Finding the biaxial strain in the (010) plane at which the in-plane stress of Nb3WO8 (Cmmm) is 11.10 GPa, within 1.00 GPa, took several PBEsol calculations in Quantum ESPRESSO, which I describe below. The settings open to us are -2, -1, +1 and +2 %, and no other values can be run.

My starting point was -1 %, and the result there was -6.93 GPa. The value so far was too low, and since more stretching needs more tensile stress, the next setting had to lie on the side that corrects this. I chose +2 %, which gave 11.59 GPa. Since this lies within the tolerance, the search was complete after two runs.